Which biaxial strain in the (0001) plane brings the mean nearest-neighbour distance of MgAl2C2 (P-3m1) to 2.070 Å? We accept anything within 0.003 Å. To find out, we run MACE-MPA-0+D3(BJ) in MACE 0.3.16. The catch is that runs exist for -1.2, 0, +1.2 and +2.4 % and for nothing in between.

We start at +2.4 %. The result is 2.129 Å.

Right now we are too high. From physics, stretching a crystal usually moves its atoms apart. So the next run should use +1.2 %. That run gives 2.109 Å.

Draw a straight line through the last two runs. It hits the target at about -1.1 %. The nearest setting we can use is -1.2 %, and it gives 2.071 Å.

That is close enough to the target. The search took three runs.